Which of 9 crystals of space group Imm2 has a band gap of 0.804 eV, within 0.100 eV? We calculate the band gap with PBEsol+D3 in GPAW 26.7.0, one candidate at a time. All calculations start from structures previously relaxed with PBEsol.

Each candidate is listed with its mean atomic mass, which is known beforehand.

```
candidate    mean atomic mass (u)
CaSi6N8                      21.4
Al3Sb2P                      59.2
SbAsTe2Se                   106.2
CsKAgBiI5Br                 120.3
BaSi6N8                      27.9
ZnHgPbTe3                   142.7
BiSbTe2Se                   133.0
MgZnHgTe3                   112.2
Al3BiAs2                     73.3
```

We can use a trend from earlier results for crystals of space group Imm2: those with a higher mean atomic mass mostly show a smaller band gap.

We start with CaSi6N8, which gives 3.101 eV.

The value is too high. SbAsTe2Se, whose mean atomic mass is higher at 106.2 u, comes next and gives 0.000 eV.

From a straight line through the two most recent results, the target corresponds to a mean atomic mass of about 84.2 u. The closest remaining crystal is Al3BiAs2 (73.3 u), with a result of 0.589 eV.

We next take Al3Sb2P, whose mean atomic mass of 59.2 u is closest to the linear estimate of 61.3 u from the last two results. It gives 0.776 eV.

This crystal therefore meets the target of 0.804 eV, and the search is complete.